The aim is the strain along [010] under uniaxial stress that brings the electronic permittivity of Al3As2P (Cmc2_1) to 9.162, within 0.003. Calculations with PBEsol in VASP 6.6.1 answer this. Runs exist for -1.5, 0, +1.5 and +3 % and for no other setting.

Starting at 0 %, the result is 9.172. This exceeds the target, and a single point does not show which way to move. A run at +3 % gives 9.260. Reversing direction, the run at -1.5 % gives 9.164, as the last step had moved away from the target. This meets the target within tolerance, which ends the search.